The candidates are 9 crystals of space group P2/m that contain platinum. The goal is a mean nearest-neighbour distance of 2.622 Å, within 0.007 Å. We calculate the mean nearest-neighbour distance of one candidate after another, with LDA in VASP 6.6.1.

Each candidate's mean atomic mass is known in advance. It is given below.

```
candidate   mean atomic mass (u)
CoPtRu2Si8                  56.7
PtSnS4                      73.7
Ni2Pt3Ru5                  120.8
PtSnSe4                    104.9
FeNiPtIr                   125.5
FeCoNiPt                    92.1
TaPtS4                      84.0
Fe5Ni2Pt3                   98.2
Fe3CoPt8                   148.9
```

Among crystals of space group P2/m that contain platinum, earlier results link mean atomic mass and mean nearest-neighbour distance. A higher mean atomic mass mostly means a larger mean nearest-neighbour distance. We pick candidates on that basis.

1. CoPtRu2Si8 is calculated first. Its mean nearest-neighbour distance is 2.342 Å.
2. The value is too low. A higher mean atomic mass should help, so we try Fe3CoPt8 (148.9 u). It gives 2.625 Å.

The result meets 2.622 Å. This is the crystal we sought, found after two runs.